Screening of crystals that contain germanium for mean nearest-neighbour distance

Calculations with PBE in CP2K are used to search 10 crystals that contain germanium for a mean nearest-neighbour distance of 2.4326 Å, within 0.0300 Å. One candidate is calculated at a time. The mean atomic mass of each candidate is already known and is listed below.

```
candidate             mean atomic mass (u)
Ti2TaNiPd2Ge3 (Amm2)                 85.12
TiGeO4 (Cmmm)                        30.75
Ni2PdPtGe4 (Pm)                      88.68
HfGeO4 (P-4m2)                       52.52
Pt8Si3Ge (P4/mmm)                   143.13
CdGeP2 (I-42d)                       61.75
WSi2GeO8 (C2/m)                      36.72
GeSn2C (P3m1)                        80.52
SiGe2SnO8 (Cmmm)                     35.00
Ta2SiGe (Pmm2)                      115.65
```

Among crystals that contain germanium, a higher mean atomic mass has in earlier results mostly gone with a larger mean nearest-neighbour distance. The choice of candidates is guided accordingly.

A first calculation, for SiGe2SnO8, gives 1.8826 Å.

Since the result falls short of the target, the next candidate should have a higher mean atomic mass. This is Ni2PdPtGe4 (88.68 u), which gives 2.4343 Å.

This is the crystal that was sought, and the search ends.